Here we search for the biaxial strain in the (001) plane that brings the minimum direct gap of TaNbSb2O10 (Pm) to 1.96 eV, to within 0.05 eV. Each trial is a calculation with PBEsol in VASP 6.6.1. Only -2.4, -1.2, 0, +1.2 and +2.4 % are available as settings for the runs, and any answer must be chosen from among them.

At -2.4 %, the starting point of the search, the result is 2.12 eV.

Since the first run sat at the edge of the available settings and its value was too high, all remaining candidates lie on one side. Of these, -1.2 % comes next, and it gives 1.95 eV. That result is close enough to the target, 1.96 eV, and the search ends after two runs.